**Finding the strain along [111] under uniaxial stress that gives CdS (zinc blende) a desired band gap**

The question here is at which strain along [111] under uniaxial stress the band gap of CdS (zinc blende) reaches 2.61 eV, within 0.01 eV. Calculations with DD-r2SCANH in VASP are used to answer it. Before these calculations, all structures were relaxed with r2SCAN. Calculations are available only at the following settings: 0, +0.8, +1.6 and +2.4 %.

We begin at +1.6 % and obtain 2.56 eV. That falls short of the target. To learn which direction helps, we make a second run at +0.8 %, which gives 2.59 eV. Drawing a straight line through the two most recent results, the target lies at roughly +0.27 %. At the nearest setting, 0 %, the result is 2.62 eV. This is within the tolerance, so the search ends here after three runs.